Going through crystals of space group Pmc2_1 that contain nickel for one with the wanted maximum zone-centre phonon frequency without LO shift

Which of these 8 crystals of space group Pmc2_1 that contain nickel has a maximum zone-centre phonon frequency without LO shift of 432 cm⁻¹, give or take 6 cm⁻¹? We work through them one by one with PBEsol runs in VASP 6.6.1.

Each candidate's volume per atom is known from previous calculations and listed below.

| candidate | volume per atom (Å³) |
|---|---|
| AlNi2As | 13.02 |
| NiRuSi2 | 12.57 |
| GaNi2Bi | 15.87 |
| NiPtSi2 | 13.33 |
| Ni2SiGe | 12.47 |
| NiPtSiGe | 14.03 |
| GaNi2As | 13.18 |
| Al2CoNi | 11.84 |

For crystals of space group Pmc2_1 that contain nickel, past results show volume per atom and maximum zone-centre phonon frequency without LO shift mostly moving in opposite directions: a larger volume per atom, a lower maximum zone-centre phonon frequency without LO shift. That steers the search.

The first run is AlNi2As, giving 359 cm⁻¹.

Too low, so we chose Al2CoNi, with a smaller volume per atom of 11.84 Å³. It gives 431 cm⁻¹.

That settles it: this is the crystal we were looking for.